This entry searches for the biaxial strain in the (111) plane at which the mean nearest-neighbour distance of Si7C (P-43m) is 2.125 Å, allowing 0.001 Å. PET-OMat-S calculations in UPET supply the values. The calculations can be set up at -1.6, -0.8, 0, +0.8 and +1.6 %, and at no other settings.

First run: at 0 %, the value is 2.136 Å. The value so far is too high. Since stretching a crystal usually moves its atoms apart, the next run moves to -1.6 %, which gives 2.115 Å. A linear estimate from the last two points puts the target near -0.84 %. I run at -0.8 %, the closest setting, and get 2.125 Å. That is close enough to the target of 2.125 Å, and the search stops after three runs.